**Picking a crystal from crystals of space group Cmmm by its formation energy**

The question is which of 8 crystals of space group Cmmm has a formation energy of −1.06 eV/atom, within 0.03 eV/atom. I calculated candidates one at a time using PBEsol in VASP.

For each candidate, the mean nearest-neighbour distance from earlier calculations is as follows.

| candidate | mean nearest-neighbour distance (Å) |
|---|---|
| W2MoS6O3 | 2.11 |
| Cr3WO8 | 1.91 |
| AlIn3Ni2 | 2.53 |
| ScTi3C4 | 2.16 |
| Fe2GeO | 2.11 |
| AlGaFe4B4 | 1.99 |
| TaNbMo2 | 2.74 |
| MoSO4 | 1.90 |

The choice follows a trend seen earlier among crystals of space group Cmmm, where a larger mean nearest-neighbour distance mostly goes with a higher formation energy. First candidate: Fe2GeO, with −0.30 eV/atom. That is too high, so next is a crystal with a smaller mean nearest-neighbour distance: MoSO4, with 1.90 Å. It gives −1.05 eV/atom. That is close enough to −1.06 eV/atom, so the search ends with this crystal.